## Search over biaxial strain in the (0001) plane for a target maximum zone-centre phonon frequency without LO shift in BiFeO3 (R3c)

At what biaxial strain in the (0001) plane does the maximum zone-centre phonon frequency without LO shift of BiFeO3 (R3c) come to 595.46 cm⁻¹, within 2.00 cm⁻¹? To answer this, we carried out PBEsol calculations with the unnamed code. Runs could be performed only at -3, -2, -1 and 0 %.

A first run at 0 % gives 562.47 cm⁻¹. Because the first run was made at an extreme setting and its value came out too low, the search can move in one direction only. With -1 %, the result is 573.14 cm⁻¹. The linear estimate based on the last two runs is about -3.1 %. At -3 %, the nearest setting available, the result is 594.63 cm⁻¹. This is within the tolerance, so the search is complete.